Among 8 crystals of space group Ibam, a crystal is sought whose band gap is 2.28 eV ± 0.04 eV. Candidates are calculated one by one with LDA in GPAW 26.7.0. All calculations use structures previously relaxed with PBEsol. Known mean atomic mass of the candidates:

| candidate | mean atomic mass (u) |
|---|---|
| Na2ZnS2 | 35.1 |
| Na2ZnSe2 | 53.9 |
| Na2CdS2 | 44.5 |
| InAg3S2 | 83.8 |
| Na2CdSe2 | 63.3 |
| CuAg3S2 | 75.2 |
| NaAg3S2 | 68.5 |
| LiAg3S2 | 65.8 |

For crystals of space group Ibam, earlier results indicate that the band gap is mostly smaller where the mean atomic mass is higher. The search uses this as a guide.

The first run, on Na2CdSe2, yields 1.12 eV.

Too low. Next: Na2ZnS2, with a lower mean atomic mass (35.1 u). Result: 2.26 eV.

The tolerance is met, and this crystal is the one looked for. The search took two runs.